Goal: find the thickness of a film with (010) faces at which the minimum direct gap of ZnCdTe2 (Cm) reaches 2.13 eV, within 0.03 eV. Calculated with PBEsol in the unnamed code. The available settings are 4.4, 6.6, 8.8 and 11.1 Å. Nothing in between can be run.

First run at 6.6 Å: 1.65 eV. Too low. One run does not show which way to go. Second run at 11.1 Å: 1.47 eV. Wrong way. Tried the other side, at 4.4 Å: 2.15 eV. That is within the tolerance. We stop here.